For Ga3InO6 (R3), I determine with PW91 calculations in VASP the share of Ga replaced by Al at which the density comes to 6.05 g/cm³ within 0.07 g/cm³. I could only run calculations at 0, 33.3, 66.7 and 100 %, so the answer is restricted to these settings.

At 66.7 %, the first calculation yields 5.56 g/cm³. The value lies below the target. With only one point I cannot tell the direction, so I try 0 % next and obtain 6.45 g/cm³.

A straight line through the last two runs reaches the target at about 30 %. The nearest available setting is 33.3 %, which gives 6.02 g/cm³. The result agrees with 6.05 g/cm³ within the tolerance, which concluded the search. In total I made three runs.